# Reaching a chosen volume per atom in TaAlO4 (Pbcn) by adjusting the strain along [010] under uniaxial stress

The target is a volume per atom of 10.23 Å³ (within 0.01 Å³) for TaAlO4 (Pbcn). Calculations with PET-OMat-S in UPET locate the required strain along [010] under uniaxial stress. Runs are available at -2, -1, 0, +1 and +2 % and at no intermediate values.

A first calculation at -2 % returns 10.20 Å³. Because stretching a crystal usually gives it more volume, a result that is too low points to 0 % as the next setting. This run gives 10.29 Å³. Next comes -1 %, the setting closest to the linear estimate of about -1.3 %. It gives 10.25 Å³. For the target of 10.23 Å³, the two neighbouring settings -2 % and -1 % give results on either side, both outside the tolerance. Closest among them is -1 %, with 10.25 Å³. Drawing a straight line between the two results gives about -1.4 %.

In order of execution, the calculations discussed above are as follows.

```
strain (%),volume per atom (Å³)
-2,10.20
0,10.29
-1,10.25
```